ZrN (rock salt): adjusting share of Zr replaced by In to reach a target lattice parameter c

We look for the share of Zr replaced by In that brings the lattice parameter c of ZrN (rock salt) to 4.708 Å, within 0.003 Å, calculating each setting with PBE in VASP. We can only run the calculations at 0, 33.3, 66.7 and 100 %.

First setting: 33.3 %. Result: 4.623 Å.

Since the value is too low and one run cannot tell the direction, we also run at 100 %. The result is 4.708 Å.

The result matches the target within the tolerance, so we stop here.